Which of the 11 crystals that contain nitrogen reaches a minimum optical phonon frequency of 170 cm⁻¹, within 6 cm⁻¹? To answer this, PBEsol calculations in Quantum ESPRESSO are run for one candidate at a time. Listed below is the volume per atom of every candidate, as obtained in earlier calculations.

| candidate | volume per atom (Å³) |
|---|---|
| ScGaN2 (R3m) | 12.8 |
| Ge2SiN4 (I-42d) | 10.7 |
| TiMoN (P3m1) | 11.9 |
| BN (wurtzite) | 5.9 |
| ScAlN2 (P4/nmm) | 9.9 |
| Al4PN3 (P-43m) | 12.6 |
| Zr2HfN3 (P-3m1) | 11.7 |
| InSiCN (P3m1) | 12.5 |
| GaInN2 (Pmc2_1) | 13.2 |
| TaNbN2 (Imm2) | 10.6 |
| CuSbN2 (I-42d) | 13.2 |

For crystals that contain nitrogen, earlier results point to a link: a larger volume per atom usually comes with a lower minimum optical phonon frequency. The search uses this as a guide.

First in line is CuSbN2, whose minimum optical phonon frequency is 71 cm⁻¹. The value lies below the target, so the search turns to a smaller volume per atom and takes Zr2HfN3, at 11.7 Å³. This gives 126 cm⁻¹. A straight line through the last two results puts the target at a volume per atom of about 10.5 Å³. Of those left, TaNbN2 comes nearest (10.6 Å³), and it gives 196 cm⁻¹. According to a straight line through the last two points, a volume per atom of about 11.0 Å³ should meet the target. The closest remaining choice, Ge2SiN4 at 10.7 Å³, gives 170 cm⁻¹. With this result, the crystal sought has been found.